**Tuning the minimum direct gap of Sc2GaInN4 (P2_1/m) by biaxial strain in the (001) plane**

At which biaxial strain in the (001) plane does the minimum direct gap of Sc2GaInN4 (P2_1/m) reach 3.25 eV, within 0.01 eV? PBE0 calculations in the unnamed plane-wave code answer this. Relaxation of the structures had been done earlier, with PBEsol. The available settings are -2.4, -1.6, -0.8 and 0 %, and no others.

The first run, at −0.8 %, gives 3.29 eV.

The value is too high, and with only one run the direction is open, so a second run is made at −2.4 %. Result: 3.20 eV.

The linear estimate from the last two runs is about −1.51 %, so the next run is at −1.6 %, the closest available setting: 3.25 eV.

The result is close enough to 3.25 eV, and the search ends here.